**Screening films with (110) faces for a chosen ionisation energy**

I looked among 13 films with (110) faces for an ionisation energy of 4.559 eV, within 0.100 eV. The ionisation energy was calculated for one candidate after another, with r2SCAN in VASP. The table below lists the mean nearest-neighbour distance of each candidate, taken from earlier calculations.

| candidate | crystal structure | film | mean nearest-neighbour distance (Å) |
|---|---|---|---|
| SiN2(110) | Pa-3 | 7.9 Å | 1.597 |
| Ba2YTaO6(110) | Fm-3m | 11.9 Å | 2.156 |
| Mg2SeS(110) | P4/mmm | 13.3 Å | 2.606 |
| HgS(110) | zinc blende | 10.4 Å | 2.517 |
| ZrCoSb(110) | half-Heusler | 10.8 Å | 2.535 |
| CsNa2Bi(110) | Heusler | 11.5 Å | 3.339 |
| BeSe(110) | zinc blende | 3.7 Å | 2.130 |
| Cd2SeS(110) | – | 9 Å, S at the surface | 2.537 |
| SrCaPCl(110) | P4/mmm | 9.1 Å | 2.879 |
| Zn3SO2(110) | Cmc2_1 | 15.3 Å | 2.015 |
| Pb2SeS(110) | P4/mmm | 12.0 Å | 2.772 |
| GaCuSe2(110) | I-42d | 4.0 Å | 2.341 |
| Ba2S3(110) | I4_1md | 8.3 Å | 2.653 |

For films with (110) faces, earlier results indicate that a larger mean nearest-neighbour distance mostly goes with a smaller value of ionisation energy, and I chose the candidates with this in mind. A first run for SrCaPCl(110) gives 3.503 eV. Too low, so I looked for a smaller mean nearest-neighbour distance and took HgS(110) (2.517 Å). The result is 5.754 eV. A straight line through the last two results puts the target at a mean nearest-neighbour distance of about 2.709 Å. Of the remaining candidates, Ba2S3(110) comes closest (2.653 Å), and it gives 4.586 eV. So this is the crystal that the search was meant to find, reached after three runs.